Using PBEsol in SIESTA 5.4.2, I search for the strain along [010] under uniaxial stress at which the minimum direct gap of Al2O3 (C2/m) equals 4.659 eV, within 0.008 eV. I can only run the calculation at the following settings: -0.5, 0, +0.5 and +1 %.

My first run is at 0 %. The result is 4.720 eV.
Since the result lies above the target and one run says nothing about the direction, I add a run at +1 %, which gives 4.645 eV.
Somewhere between 0 % and +1 % the target must be reached, so I run +0.5 % next. The result is 4.683 eV.
I have to stop here without a setting that works. The target, 4.659 eV, falls between the results for +0.5 % and +1 %, and these are adjacent settings. The nearer result belongs to +1 % (4.645 eV). Linear interpolation gives about +0.82 % for the target.